Al2B4PN5 (P3m1): the pressure needed for a target volume per atom

This search finds the pressure that gives Al2B4PN5 (P3m1) a volume per atom of 11.6 Å³, within 0.1 Å³. Each run is a rev-vdW-DF2 calculation in VASP. Only the settings 0, 1.5, 3 and 6 GPa can be computed.

The first run, at 0 GPa, gives 12.0 Å³. The current value is too high, and pressure lowers the volume per atom. This points to 1.5 GPa as the next setting. It gives 11.3 Å³. The search ends without a match. The neighbouring settings 0 GPa and 1.5 GPa give results on either side of 11.6 Å³, both outside the tolerance. 1.5 GPa comes closest, with 11.3 Å³. Linear interpolation puts the target at about 0.9 GPa.